Calculations with MACE-MPA-0 in MACE 0.3.16 are made one candidate at a time, to find which of 8 crystals of space group P4/nmm that contain indium has a formation energy of -0.14 eV/atom, within 0.03 eV/atom.

The table below lists the volume per atom of each candidate, taken from earlier calculations.

```
candidate  volume per atom (Å³)
In2SeS                   24.568
LaZn2InAs                22.510
ZrInN2                   12.885
ScInN2                   12.282
ZrIn                     23.178
ZrInCuBi                 21.561
InBi                     31.793
In2AsP                   22.251
```

A useful pattern holds for crystals of space group P4/nmm that contain indium in earlier results: a larger volume per atom mostly comes with a higher formation energy. First up is ZrInN2, with a result of -0.65 eV/atom. Since the value is below the target, ZrIn follows, its volume per atom of 23.178 Å³ being larger. It returns -0.14 eV/atom. This crystal fits, and the search ends here.